**Crystals of space group R3m: finding a match for a target volume per atom**

Here we have 11 crystals of space group R3m, and we want the one whose volume per atom is 30.23 Å³, within 0.80 Å³. We'll compute volume per atom candidate by candidate with PET-OMAD-S in UPET.

The table below gives the mean atomic mass for all candidates, known in advance.

| candidate | mean atomic mass (u) |
|---|---|
| HgCdTe2 | 142.05 |
| TaPC2 | 58.99 |
| GePb4C5 | 96.15 |
| BaSrIN | 91.46 |
| TiMoN2 | 42.96 |
| Al2In2Sb3As | 90.48 |
| Sc4TeSeC2 | 51.30 |
| SiPbSb2 | 119.70 |
| In3B2N5 | 43.61 |
| GaInSb2 | 107.02 |
| Si3Ge2Sn3 | 73.21 |

Here's a helpful pattern: among crystals of space group R3m, the mean atomic mass and the volume per atom tend to rise together. A higher mean atomic mass mostly means a larger volume per atom.

Starting with TiMoN2, the result is 11.73 Å³. Since the result is below the target, we pick SiPbSb2 with its higher mean atomic mass of 119.70 u. That gives 30.93 Å³. This crystal fits, and the search ends after two runs.